One candidate at a time, PBE calculations in SIESTA 5.4.2 give the formation energy of 15 crystals of three elements, until one reaches -1.6942 eV/atom within 0.1000 eV/atom. The candidates and their volumes per atom, as found in earlier calculations, are these:

```
candidate	structure	volume per atom (Å³)
MgPdF4	Cmmm	13.004
BaLi2Si	Pmmn	24.964
TiNbN	P3m1	13.122
ZnCd2S3	Cmc2_1	24.317
WSnO5	Pmn2_1	14.774
IrRuGe2	Pmc2_1	15.447
Hf3GeO8	P-4m2	11.232
Cd4Se3S	Cm	29.024
Ga5As2P3	R3m	22.429
LiFeF4	Cmmm	11.428
Hf4CN3	Pm-3m	11.992
Ti2CO	R-3m	10.177
Li3InB	Pm-3m	16.646
CdRuP2	R3m	21.437
YSc5N6	C2/m	12.093
```

Earlier results for crystals of three elements show that those with a larger volume per atom mostly have a higher formation energy. This guides the choice among the candidates. The first candidate is Ga5As2P3, with a formation energy of -0.3853 eV/atom. The last value is too high. A smaller volume per atom points to WSnO5, at 14.774 Å³, which gives -1.7149 eV/atom. After two runs, WSnO5 gives -1.7149 eV/atom and meets the target.